I want the biaxial strain in the (10-10) plane at which AuSn (NiAs type) has a mean nearest-neighbour distance of 2.8546 Å, to within 0.0020 Å. The runs are r2SCAN calculations in VASP 6.6.1. Runs are possible at 0, +1, +2 and +3 % only, so I have to work with those points.

Run 1, at 0 %, gives 2.8400 Å.

The value so far is too low. Since stretching a crystal usually moves its atoms apart, I moved to +1 %, which gives 2.8535 Å.

That is within the tolerance, so I stop here after two runs.